# A crystal with the wanted band gap among crystals that contain bismuth

The aim is to find, among 12 crystals that contain bismuth, one with a band gap of 0.952 eV, within 0.200 eV. We calculate the band gap for one candidate at a time with HSE06@PBE in GPAW. All geometries were relaxed with PBE first, and the values here were calculated on those. For each candidate, the mean atomic mass is already available:

```
candidate      structure  mean atomic mass (u)
Cs4NbBiBr3Cl9         Cm                 77.35
K2TaBiO6           Fm-3m                 56.41
Al3BiO6               R3                 38.59
K8Ag2Au2BiSb3         Cm                 93.55
AlBi3O6               Cm                 74.99
Li2BiAsF12           P-1                 32.86
Cs2LiBi             Cmcm                120.44
TlBiF4           P-42_1m                 81.56
Y2BiSbO7            Imma                 56.41
NaBiO2            P2_1/m                 65.99
Ca2TaBiO6           I4/m                 56.61
Ba2NaLiBi2         P-62m                120.42
```

The choice is guided by earlier results for crystals that contain bismuth, where the band gap is mostly smaller when the mean atomic mass is higher.

The first candidate is TlBiF4, with a band gap of 4.800 eV. That is too high, so next comes a crystal with a higher mean atomic mass: Cs2LiBi, at 120.44 u. It gives 1.040 eV. So this is the crystal we were looking for.